Among 11 crystals of space group P4/nmm, we seek one whose mean nearest-neighbour distance equals 2.327 Å within 0.030 Å. The mean nearest-neighbour distance is computed with rev-vdW-DF2 in Quantum ESPRESSO 7.5, for a single candidate per run.

The following table gives the known mean atomic mass of the candidates.

```
candidate  mean atomic mass (u)
AlSb                       74.4
SrPbH4                     49.8
BSb                        66.3
SrPbCl4                    72.8
InSb                      118.3
SrSnBr4                    87.7
BaGeF4                     47.7
BaSnF4                     55.3
SrPbF4                     61.8
Ta2Te                     163.2
GaSb                       95.7
```

The choice is guided by earlier results for crystals of space group P4/nmm. In those, crystals with a higher mean atomic mass mostly show a larger mean nearest-neighbour distance. The first calculation, for AlSb, gives 2.978 Å. That is too high, so a crystal with a lower mean atomic mass is next: SrPbH4, with a mean atomic mass of 49.8 u. It gives 2.225 Å. A straight line through the two latest points gives a mean atomic mass of about 53.1 u. The nearest candidate left is BaSnF4 (55.3 u), which gives 2.342 Å. The search is complete: this is the crystal we were after, found after three runs.